The aim here is to find the strain along [11-20] under uniaxial stress at which the volume per atom of BN (wurtzite) reaches 5.930 Å³, within 0.007 Å³. Calculations with PBEsol in VASP 6.6.1 provide the answer. Because runs can only be performed at 0, +1, +2 and +3 %, the question comes down to choosing among these settings.

At +3 %, the opening run comes out at 6.027 Å³. So far the result is too high. Physics offers a guide here: stretching a crystal usually gives it more volume. Following that hint, the next run uses +2 % and yields 5.980 Å³. A straight line through the last two runs reaches the target at about +0.9 %. The nearest available setting is +1 %, which gives 5.933 Å³. This is within the tolerance of the target value, so no further runs are needed.